The question here is which pressure brings the volume per atom of Si2SnC (Pmm2) to 16.24 Å³, within 0.10 Å³. I ran PBEsol in GPAW 26.7.0 to find it. The available runs cover 0, 2.5, 5 and 10 GPa and nothing in between.

The first run, at 0 GPa, gives 17.23 Å³. At this point the value was too high, and it is known that pressure lowers the volume per atom. Following that, I tried 5 GPa, which gave 16.49 Å³. Right direction, but not far enough. At 10 GPa the result is 15.88 Å³. No available setting hits the target of 16.24 Å³ within the tolerance. It lies between the results of 5 GPa and 10 GPa, which are next to each other. Of these two, 5 GPa comes closest, giving 16.49 Å³. By a straight line between them, the target would be reached at about 7.0 GPa.